Among 10 films that contain germanium, one with a minimum direct gap of 2.690 eV, within 0.100 eV, is sought. Calculations use r2SCAN+D3(BJ)-ATM in the unnamed plane-wave code, one candidate per run.

The table lists the mean nearest-neighbour distance of every candidate, taken from earlier calculations.

```json
[
  {"candidate": "MgGeN2(100)", "crystal structure": "Pna2_1", "film": "13.8 Å", "mean nearest-neighbour distance (Å)": 1.87},
  {"candidate": "Al2SiGeO7(010)", "crystal structure": "Cm", "film": "7.8 Å", "mean nearest-neighbour distance (Å)": 1.71},
  {"candidate": "Cu2GeS3(010)", "crystal structure": "Cc", "film": "11.3 Å", "mean nearest-neighbour distance (Å)": 2.22},
  {"candidate": "SiGeN2O(001)", "crystal structure": "P2_1", "film": "14.4 Å", "mean nearest-neighbour distance (Å)": 1.69},
  {"candidate": "GeO2(110)", "crystal structure": "rutile", "film": "6.3 Å", "mean nearest-neighbour distance (Å)": 1.81},
  {"candidate": "SiGeO4(010)", "crystal structure": "P2_1/c", "film": "10.9 Å", "mean nearest-neighbour distance (Å)": 1.76},
  {"candidate": "Ca2Ge3O8(110)", "crystal structure": "C2/m", "film": "15.4 Å", "mean nearest-neighbour distance (Å)": 1.89},
  {"candidate": "Si2GeSnC2(11-20)", "crystal structure": "P3m1", "film": "3.5 Å", "mean nearest-neighbour distance (Å)": 1.92},
  {"candidate": "ThGeO4(001)", "crystal structure": "I4_1/a", "film": "11.5 Å", "mean nearest-neighbour distance (Å)": 1.86},
  {"candidate": "CdGeAs2(110)", "crystal structure": "I-42d", "film": "16.8 Å", "mean nearest-neighbour distance (Å)": 2.47}
]
```

Earlier results for films that contain germanium mostly pair a larger mean nearest-neighbour distance with a smaller minimum direct gap. The next candidate is chosen on that basis.

The first candidate is SiGeN2O(001), with a minimum direct gap of 3.504 eV.

The result is above target. Next is GeO2(110), with a larger mean nearest-neighbour distance of 1.81 Å, giving 2.644 eV.

The result lies within the tolerance, so the search stops at this crystal.